Among 11 crystals that contain germanium, the search is for a crystal with a density of 8.176 g/cm³, allowing 0.200 g/cm³. Each candidate's density is computed in turn with PBEsol in VASP 6.6.1. The mean atomic mass is already known for each candidate and is listed in the following table.

```
candidate            mean atomic mass (u)
RbKAl2Ge2O8 (P3)                       32
Ni3PdSi2Ge2 (Pm)                       60
Ti2Ge (P-62m)                          56
Rb2GeSe3 (C2/m)                        80
CoGe2 (I4/mmm)                         68
SiGe2C (R3m)                           46
Ti2Ni2SiGe (P2_1/m)                    52
Zr4Ta2NiGe2 (Amm2)                    103
Cr6CdGe (Pm-3)                         62
Si2Ge3SnPbC (Pm)                       76
CuPd2Ge (Heusler)                      87
```

The choice of candidates is guided by a trend seen in earlier results for crystals that contain germanium, in which a higher mean atomic mass is mostly accompanied by a higher density.

The search starts with Ni3PdSi2Ge2, which gives 7.614 g/cm³.

Too low, then. Moving to a higher mean atomic mass leads to Cr6CdGe (62 u), for which the calculation returns 8.311 g/cm³.

This crystal fulfils the requirement, and no further candidates need to be examined.